We want the lattice parameter b of MgCdHg2Te4 (Pmm2) to be 8.97 Å, within 0.02 Å, and vary the share of Hg replaced by Zn to get there. The calculations use PET-MAD-S 1.6 in UPET. Possible runs are restricted to the settings 0, 25, 50, 75 and 100 %.

The first run, at 100 %, gives 8.87 Å.

First run: extreme setting, value too low. Only the settings on one side remain, so 75 % comes next. Result: 8.97 Å. The result falls within the tolerance. No further runs are needed.